## The share of Na replaced by Li at which NaNO2 (Imm2) attains a prescribed mean nearest-neighbour distance

Calculations with PBE, carried out in Quantum ESPRESSO 7.5, are used to find the share of Na replaced by Li at which NaNO2 (Imm2) has a mean nearest-neighbour distance of 1.520 Å, to within 0.002 Å. At settings other than 0, 33.3, 66.7 and 100 %, no runs could be done.

The search begins at 33.3 %, where the result is 1.554 Å. Being too high, the result calls for a change of setting whose direction is not yet known. The run at 0 % gives 1.579 Å.

Drawing a straight line through the two most recent results gives an estimate of about 79 %. At the nearest available setting, 66.7 %, the value is 1.520 Å. The result therefore agrees with the target of 1.520 Å within the tolerance, and no further run is needed.

The runs described above are listed below in the order in which they were carried out.

```json
[
  {"share replaced (%)": 33.3, "mean nearest-neighbour distance (Å)": 1.554},
  {"share replaced (%)": 0, "mean nearest-neighbour distance (Å)": 1.579},
  {"share replaced (%)": 66.7, "mean nearest-neighbour distance (Å)": 1.520}
]
```